Using PET-OMat-S in UPET, the formation energy was calculated for one candidate at a time, to find which of 14 crystals of space group Cm that contain lead reaches -0.54 eV/atom, within 0.05 eV/atom.

Below, each candidate is listed with its mean nearest-neighbour distance as found in earlier calculations.

```
candidate,mean nearest-neighbour distance (Å)
BaSr3Pb4,3.3567
Zn4Pb4SeS7,2.4704
SiSnPb8,2.8947
Si3Pb5C2,2.3621
Si3Sn2Pb3,2.6185
Si4Ge3SnPbC3,2.0980
GePb3C2,2.4095
Si4Ge4SnPbC2,2.2410
Pb4Se5S3,2.7769
Ge2SnPb,2.7226
Si4GePb2C5,1.9988
Si3Ge2Pb3C4,2.0920
CdPbSeS,2.6663
Si3Sn4Pb,2.6687
```

The choice is guided by earlier results for crystals of space group Cm that contain lead. In these, crystals with a larger mean nearest-neighbour distance mostly have a lower formation energy.

The first candidate is GePb3C2, whose formation energy comes out at 1.13 eV/atom. The result lies above the target. We therefore moved to a larger mean nearest-neighbour distance and tried BaSr3Pb4 (3.3567 Å), which gives -0.56 eV/atom. The search is finished: this is the crystal that was sought, found after two runs.